Which of the crystals of space group Cm has the wanted minimum direct gap

Among 16 crystals of space group Cm, a crystal with a minimum direct gap of 0.568 eV, within 0.050 eV, is sought. Each minimum direct gap comes from a PBE+D3(BJ) calculation in GPAW, done one candidate after another.

Each candidate's volume per atom, known from earlier calculations, is given in the following table.

```
candidate	volume per atom (Å³)
Ga6SeS5	22.3
Si3Ge3As2P4	20.4
Al8Se5S3	23.5
WMoTe2S2	20.4
Hf4Se7S	23.9
Al2SeS	23.0
Ga2In4TeSe5	28.4
AlGa3O6	10.7
Hf2Se3S	23.6
Al4Sb2AsP	25.1
Mo3TeSe4S	20.0
GaIn3S4	24.9
Ga5InSe6	25.3
Al3SbAsP	23.8
YBi2SbS6	24.9
Ga2In2Se3S	25.9
```

For crystals of space group Cm, earlier results indicate that the minimum direct gap is mostly smaller where the volume per atom is larger, which informs the choice of candidate.

1. The first candidate is Ga6SeS5, with a minimum direct gap of 1.298 eV.
2. Too high. Next comes Ga2In2Se3S, whose volume per atom is larger at 25.9 Å³, and it gives 0.575 eV.

The search is complete, since this crystal's result is within the tolerance.